## The band gap of Zn4TeSeS2 (Cm) as a function of the thickness of a film with (010) faces

To find out at which thickness of a film with (010) faces the band gap of Zn4TeSeS2 (Cm) equals 1.911 eV to within 0.030 eV, a series of PBE calculations was run in Quantum ESPRESSO 7.5. Only the settings 4, 6.1, 8.1 and 10.1 Å were available for the runs.

The search begins at 8.1 Å, where the result is 2.031 eV. As the value so far is too high and one run gives no direction, a second calculation at 6.1 Å was carried out, with the result 2.057 eV. The previous step went the wrong way, and so the next run at 10.1 Å, on the other side, gives 1.903 eV. This is close enough to the target of 1.911 eV, so the search ended after three runs.